Which of 14 crystals that contain silver has a maximum zone-centre phonon frequency without LO shift of 225 cm⁻¹, within 20 cm⁻¹? The maximum zone-centre phonon frequency without LO shift is calculated with SevenNet-0 in SevenNet 0.13.0, one candidate at a time.

The mean atomic mass, already known, is listed for each candidate:

| candidate | structure | mean atomic mass (u) |
|---|---|---|
| Sr2InAgO4 | P4/mmm | 57.7 |
| CuAg2Sn | Pmn2_1 | 99.5 |
| AlAgGe2O6 | R-3 | 37.6 |
| Na2AgF4 | Cmmm | 32.8 |
| Ta3AgW4 | Pm | 173.3 |
| MgAg | P3m1 | 66.1 |
| CaYCuAgO5 | P4mm | 42.3 |
| ZnAg2PbS4 | I-42m | 77.1 |
| In2CuAg4Pd | Pmm2 | 103.9 |
| Ag2HgGeSe2S2 | Fmm2 | 88.9 |
| AlNiCuAg | F-43m | 64.3 |
| MgAg4Sn | F-43m | 95.7 |
| MnAl4Ag | I4/mmm | 45.1 |
| NiAgF4 | Cmmm | 40.4 |

Among crystals that contain silver, a higher mean atomic mass has mostly gone with a lower maximum zone-centre phonon frequency without LO shift in earlier results, and the choice follows this.

Start with MgAg: 253 cm⁻¹. Too high. Next is Ag2HgGeSe2S2, whose mean atomic mass is higher (88.9 u). Result: 327 cm⁻¹. The result for Ag2HgGeSe2S2 moved away from the target, against the rule of thumb, so mean atomic mass is not all that counts. The search continues. To come down, the search turns to a higher mean atomic mass: In2CuAg4Pd (mean atomic mass 103.9 u) yields 156 cm⁻¹. A linear estimate places the target near a mean atomic mass of 97.8 u. Of the remaining candidates, CuAg2Sn (99.5 u) is closest and yields 160 cm⁻¹. Below the target, so a lower mean atomic mass is needed: MgAg4Sn, at 95.7 u, gives 243 cm⁻¹. This is the crystal sought. The search took five runs.